### A search over biaxial strain in the (001) plane for a target mean nearest-neighbour distance of Hf2TiC3 (P2/m)

We want to find the biaxial strain in the (001) plane at which the mean nearest-neighbour distance of Hf2TiC3 (P2/m) reaches 2.1999 Å, within 0.0020 Å. To answer this, we run calculations with PBEsol in VASP 6.6.1. We can only run the calculations at -3.6, -2.4, -1.2 and 0 %.

The first run, at 0 %, gives 2.2359 Å. So far the result is too high. We know that stretching a crystal usually moves its atoms apart. This points to -1.2 %, which yields 2.2242 Å. The last two runs suggest, by a straight line, that the target lies at about -3.7 %. We therefore run at -3.6 %, the closest available choice, and get 2.2010 Å. The result falls within the tolerance, so no further run is needed.